Using DFTB+ with non-SCC DFTB, several runs were made to find the biaxial strain in the (11-20) plane at which SiO2 (P6_222) has a volume per atom of 12.79 Å³, allowing a difference of 0.02 Å³. Calculations can only be carried out at the following settings: -2, -1, 0, +1 and +2 %.

The search starts at 0 %, where the result is 13.02 Å³.

At this stage the value is too high. Since stretching a crystal usually gives it more volume, the search moved to -1 %, and the calculation there gave 12.90 Å³.

A straight line through the last two runs reaches the target at about -1.9 %. The nearest setting available is -2 %, which gives 12.78 Å³.

With this value inside the tolerance, the search is finished.